Finding the biaxial strain in the (001) plane that gives Si3SnO8 (C2) the right minimum direct gap

Calculations with mBJ in VASP are used to track down the biaxial strain in the (001) plane at which the minimum direct gap of Si3SnO8 (C2) comes to 5.709 eV, allowing a margin of 0.008 eV. These calculations started from structures already relaxed with PBEsol. Runs are available at -3.6, -2.4, -1.2 and 0 % and at no other settings.

To begin with, a run at 0 % gives 5.749 eV.

The search began at the edge of the range, where the result turned out too high. That narrowed the options to settings on one side only, and the following run, with -1.2 %, gives 5.704 eV.

That falls inside the tolerance, which brings the search to a close.